## The pressure at which ZnSiN2 (P3m1) has the wanted minimum direct gap

The question is which pressure gives ZnSiN2 (P3m1) a minimum direct gap of 0.706 eV, to within 0.008 eV. I answered it with PBE calculations in FLEUR MaX-R8.1. Runs are only available at 0, 1.5, 3, 4.5 and 6 GPa.

At 0 GPa the result is 0.625 eV. The value from the first run, at the edge of the available settings, is too low. That leaves one direction only, and 1.5 GPa gives 0.666 eV. The last two runs, joined by a straight line, put the target near 3.0 GPa. The closest available, 3 GPa, gives 0.706 eV. 3 GPa does it, with 0.706 eV against the target of 0.706 eV. Total: three runs.